The question here is which shear strain between [11-20] and [0001] brings the minimum direct gap of GaN (wurtzite) to 6.136 eV within 0.005 eV. It is answered with M08-HX calculations in VASP. The calculations used crystal structures that had been relaxed beforehand with HSE06. At settings other than 0, +1.5, +3 and +4.5 %, no runs could be done.

At 0 %, the first calculation gives 6.199 eV. With the first run at the limit of the range and its value too high, only the settings on the far side were left to try. +1.5 % came next and gave 6.176 eV. The last two runs give a linear estimate of about +4.1 %. The nearest setting to this is +4.5 %, where the result is 6.092 eV. A linear estimate from the last two runs puts the target at about +2.9 %, so the next run is at +3 %, the nearest setting available. It gives 6.137 eV. This is within the tolerance, so the search ended after four runs.